This entry tracks a search for the uniaxial strain along x that brings the pressure of Zr (hcp) to -3.0 GPa, within 0.5 GPa, using r2SCAN calculations in the unnamed code. Bear in mind that we can only look at -5.23, -0.83, -0.25, +3.56 and +5.71 %, since those are the settings for which runs can be done here.

At -0.83 %, the starting point, the result is 0.8 GPa. The value so far is too high. Since stretching a crystal lowers the pressure in it, the next setting to try is +3.56 %, which gives -3.1 GPa.

With -3.1 GPa at +3.56 %, the target of -3.0 GPa is met. In total the search used two runs. By interpolation between the runs, the value would equal -3.0 GPa at roughly +3.447 %.